## Which of the films with (110) faces that contain nitrogen has the wanted ionisation energy

The aim is to find, among 13 films with (110) faces that contain nitrogen, one whose ionisation energy is 5.8 eV within 0.1 eV. Candidates are done one at a time, with r2SCAN in the unnamed plane-wave code.

For each candidate, the band gap is already known from earlier calculations. The values follow.

| candidate | crystal structure | film | band gap (eV) |
|---|---|---|---|
| ZnCN2(110) | I-42d | 9.3 Å | 3.60 |
| ScAlN2(110) | P4/mmm | 4.3 Å | 1.46 |
| Li4HN(110) | I4_1/a | 8.5 Å | 2.23 |
| Mg2SbN3(110) | Cmc2_1 | 5.1 Å | 1.10 |
| YSc2N3(110) | I4/mmm | 9.3 Å | 0.45 |
| La2SeNF(110) | C2/m | 11.4 Å | 2.33 |
| GaAlN2(110) | – | 8 Å, Al at the surface | 1.46 |
| HC2N3(110) | Cmc2_1 | 11.6 Å | 3.37 |
| Cd2Ge2As3N(110) | – | 8 Å, N at the surface | 0.78 |
| ScN(110) | zinc blende | 6.8 Å | 1.89 |
| Ba3ZnN2O(110) | P4/mmm | 5.7 Å | 0.93 |
| HfNF(110) | half-Heusler | 16.3 Å | 3.60 |
| AlN(110) | zinc blende | 18.6 Å | 3.32 |

In films with (110) faces that contain nitrogen, band gap and ionisation energy mostly rise together, according to earlier results. So a larger band gap points to a higher ionisation energy. This guides the choice.

The first calculation, for ZnCN2(110), gives 6.3 eV.

The value is too high. So the next pick is AlN(110), whose band gap is smaller, at 3.32 eV. It gives 5.8 eV.

This crystal meets the target of 5.8 eV. The search stops here.